Screening films that contain boron by electron affinity

Our search covers 10 films that contain boron. The target is an electron affinity of 4.547 eV with a tolerance of 0.020 eV. Each step is one calculation with LDA in GPAW. Before we begin, it helps to see what is known. Earlier calculations give the following band gaps for the candidates.

```json
[
  {"candidate": "GaBSbAs(11-20)", "crystal structure": "R3m", "film": "7.6 Å", "band gap (eV)": 0.53},
  {"candidate": "B2SbAs(11-20)", "crystal structure": "R3m", "film": "3.5 Å", "band gap (eV)": 0.98},
  {"candidate": "GaCu2BSe4(100)", "crystal structure": "I-4", "film": "13.3 Å", "band gap (eV)": 0.33},
  {"candidate": "B3SbAs2(100)", "crystal structure": "Imm2", "film": "3.5 Å", "band gap (eV)": 0.96},
  {"candidate": "LiBSe2(11-20)", "crystal structure": "P3m1", "film": "8.8 Å", "band gap (eV)": 1.24},
  {"candidate": "B3PN2(100)", "crystal structure": "Imm2", "film": "5.5 Å", "band gap (eV)": 1.52},
  {"candidate": "InBAs2(11-20)", "crystal structure": "R3m", "film": "3.8 Å", "band gap (eV)": 1.11},
  {"candidate": "B2PN(11-20)", "crystal structure": "R3m", "film": "5.8 Å", "band gap (eV)": 1.04},
  {"candidate": "BP(11-20)", "crystal structure": "wurtzite", "film": "9.5 Å", "band gap (eV)": 1.10},
  {"candidate": "B5P3N2(110)", "crystal structure": "–", "film": "8 Å, N at the surface", "band gap (eV)": 0.40}
]
```

Earlier results for films that contain boron show that those with a larger band gap mostly have a smaller electron affinity. We use this to guide the choice. We begin with InBAs2(11-20). Its electron affinity comes out as 4.376 eV. Too low. To bring the value up, we move to a smaller band gap. The next candidate is B3SbAs2(100) with 0.96 eV, and it gives 4.432 eV. A linear estimate from the last two results points to a band gap of about 0.65 eV. Among the remaining crystals, GaBSbAs(11-20) is closest at 0.53 eV, and it yields 4.554 eV. We are now within the tolerance, so this is the crystal the search was meant to find.